## Number of layers required for a chosen band gap in HgSnSe2 (Cm)

Target: a band gap of 1.14 eV for HgSnSe2 (Cm), to within 0.04 eV, by varying the number of layers. Calculations were done with HSE06@PBE in GPAW. The crystal structures had been relaxed beforehand with PBE+D3(BJ). We can carry out calculations at 1, 2, 3 and 4 layers, and at no other settings.

Starting at 4 layers, we obtain 1.05 eV.

Starting from an extreme setting gave a value below the target. That leaves only the settings on one side, and 2 layers comes next, at 1.39 eV.

The target is enclosed by 2 layers and 4 layers. A run at 3 layers, between them, yields 1.16 eV.

That falls within the tolerance, which ends the search after three runs.